## Finding the biaxial strain in the (001) plane that gives ZrTiSi4 (Amm2) a target volume per atom

The target here is a volume per atom of 15.308 Å³ for ZrTiSi4 (Amm2), accepted within 0.020 Å³. Runs at different values of the biaxial strain in the (001) plane are calculated with PET-MAD-S 1.6 in UPET 0.3.1 until one meets it. No run can be made at settings other than -0.5, 0, +0.5 and +1 %.

The first run, at +0.5 %, gives 15.516 Å³. So far the value is too high. It is known that stretching a crystal usually gives it more volume, and this points to -0.5 % as the next setting. The run there returns 15.315 Å³. This result is within the tolerance, so the search ends here.